Finding the pressure at which MnTe (I-4m2) attains a chosen density

The aim here is to find at which pressure the density of MnTe (I-4m2) comes to 5.215 g/cm³, within 0.030 g/cm³. I answer this with PBEsol calculations in VASP 6.6.1. Calculations can be carried out only at the following settings: 0, 1.5, 3 and 6 GPa.

The initial calculation at 1.5 GPa resulted in 5.419 g/cm³.

Given that pressure raises the density, and that the value so far was too high, the appropriate next setting was 0 GPa. At this setting I found 5.235 g/cm³. The result agrees with the target within the tolerance, and the search was complete after two runs.